Using MACE-MPA-0 in MACE, we calculate the volume per atom of 11 crystals that contain scandium one by one until a value of 17.10 Å³, within 0.20 Å³, is found.

Before the search begins, the mean atomic mass is known for all candidates. The values are listed below.

```
candidate   structure  mean atomic mass (u)
ScInAu2S4      P222_1                    85
ScFePd           Imma                    69
LuScAs2O8       I-4m2                    41
Y3Sc2InN6          Cm                    46
ScNbB4           Pmmm                    30
Sc2ReO5          P4/n                    45
Sr2ScNbO6      P4/mmm                    41
ScNbO4         Pmc2_1                    34
ScGa3In2N6         Pm                    47
BaCaScTaO6      F-43m                    50
ScAlFe4N2       P-6m2                    40
```

We know from earlier results that, within crystals that contain scandium, a higher mean atomic mass usually comes with a larger volume per atom, and we let this guide the choice.

1. Our first calculation is for BaCaScTaO6, and the result is 13.80 Å³.
2. We are below the target, so a crystal with a higher mean atomic mass comes next. For ScFePd, with 69 u, the value is 16.19 Å³.
3. To raise the value, the next candidate is ScInAu2S4, with a higher mean atomic mass, namely 85 u. Its result is 25.46 Å³.

At this point the search has come up empty. Read through the rule that steered the search, the results so far suggest that the crystal we want should have a mean atomic mass between 69 u and 85 u. None of the candidates we have not yet tried has a value in that window. Of all the crystals computed, ScFePd came closest, at 16.19 Å³.